**Searching crystals of space group Cm for a chosen minimum direct gap**

The question here is which of 12 crystals of space group Cm has a minimum direct gap of 0.80 eV, within 0.10 eV. The minimum direct gap is calculated one candidate at a time with PBEsol in VASP.

The following table shows the volume per atom of the candidates, which is known from earlier calculations.

| candidate | volume per atom (Å³) |
|---|---|
| B4SbAsP2 | 13.57 |
| Mg5SeS4 | 23.21 |
| AlGa3InN5 | 9.89 |
| Al3GaAsP3 | 20.97 |
| Cd7HgSe8 | 28.35 |
| Zn5HgTe6 | 28.93 |
| Cd7HgS8 | 24.91 |
| Ge2BiSbS5 | 23.17 |
| Cd7HgTe8 | 34.28 |
| SiGe3Sn2N8 | 10.76 |
| Al2GaIn2P5 | 22.21 |
| Al2GaB2N5 | 8.64 |

For crystals of space group Cm, previous calculations suggest that a larger volume per atom usually goes together with a smaller value of the minimum direct gap. The search made use of this trend.

The search starts with AlGa3InN5, which gives 1.42 eV. Since the result is above the target, a crystal with a larger volume per atom is chosen next. This is B4SbAsP2, whose volume per atom is 13.57 Å³, and it gives 0.92 eV. This is too high, so the next candidate has a larger volume per atom: Al2GaIn2P5, with 22.21 Å³. It gives 1.61 eV. Here the rule of thumb fails, because the result for Al2GaIn2P5 moved away from the target. The volume per atom alone does not decide the outcome, so the search continues. Since the result is above the target, a crystal with a larger volume per atom is chosen next. This is Zn5HgTe6, whose volume per atom is 28.93 Å³, and it gives 0.81 eV. This is within the tolerance of the target, so this crystal is the one that was looked for.